### How the shear strain between [11-20] and [0001] was adjusted to set the mean nearest-neighbour distance of Ti4AlSnC2 (P-6m2)

For Ti4AlSnC2 (P-6m2), we looked for the shear strain between [11-20] and [0001] at which the mean nearest-neighbour distance was 2.3266 Å, give or take 0.0020 Å. We ran PET-OMat-S in UPET at one setting after another. We restricted ourselves to 0, +2.25, +4.5 and +6.75 %, because no calculations could be carried out at any other setting.

Our first run was at +6.75 %. It gave 2.2882 Å.

We had started at one end of the range, and the result there was already too low. Because no setting lay further out on that side, the search could only continue in the other direction. The next run used +2.25 % and returned 2.3129 Å.

Using a linear estimate from the last two runs, we expected the target at about -0.2 %. The run at 0 %, the nearest available setting, gave 2.3266 Å.

Since this was close enough to the target of 2.3266 Å, no further runs were needed.

To review the procedure, the table below shows every run in the order in which it was performed.

| strain (%) | mean nearest-neighbour distance (Å) |
|---|---|
| 6.75 | 2.2882 |
| 2.25 | 2.3129 |
| 0 | 2.3266 |